The aim of this search is to identify, among 10 point defects in crystals that contain tin, one whose substitution energy equals 0.281 eV to within 0.070 eV. Each candidate was calculated individually with the unnamed plane-wave code at the LDA level. The table below gives the change in volume per atom of each candidate, taken from earlier calculations.

| candidate | crystal structure | defect | change in volume (%) |
|---|---|---|---|
| Si3SnC4 | P-43m | Al-doped, cell of 64 atoms | -0.9 |
| Si3Ge4Sn | P3m1 | Bi-doped, cell of 32 atoms | 2.1 |
| MgSnTeS | R3m | Se-doped, cell of 52 atoms | 0.5 |
| PtSn2 | fluorite | Sb-doped, cell of 24 atoms | 0.3 |
| SiSn | Cm | Al-doped, cell of 32 atoms | 0.3 |
| GeSnSeS3 | C2/m | Cl-doped, cell of 24 atoms | 0.4 |
| Cu3Ag3Sn2 | Pmm2 | Cd-doped, −0.75% biaxial strain in the (100) plane, cell of 32 atoms | 0.4 |
| Si3Ge3Sn2C2 | R3m | In-doped, cell of 30 atoms | -0.1 |
| Cd2SnO4 | Pbam | Al-doped, cell of 28 atoms | -2.9 |
| Si4GeSn3 | P-43m | As-doped, cell of 32 atoms | 0.5 |

Earlier results for point defects in crystals that contain tin show that those with a larger change in volume per atom mostly have a higher substitution energy, and this trend was used to guide the choice of candidates.

The first candidate is Al-doped Si3SnC4, for which the substitution energy comes out at -0.926 eV.

The value lies below the target. The next candidate, Se-doped MgSnTeS, has a larger change in volume per atom of 0.5 % and yields 0.296 eV.

This crystal is therefore the one sought, and the search ends here.